For ZnS (zinc blende), we look for the share of S replaced by Se that gives a refractive index of 2.512 (within 0.010). Calculations with LDA in VASP will tell us. Runs are possible at 0, 25, 50 and 75 %, and at no other setting.

The first run is at 0 %. It gives 2.474.

The first run sat at the edge of the available settings. Its result was too low, so every remaining candidate lies on one side. We try 25 % and get 2.537.

So the available settings are not fine enough. The target of 2.512 falls between the results for 0 % and 25 %, two neighbours, and both miss. The closer result is for 25 %: 2.537. A linear estimate places the target at about 15 %.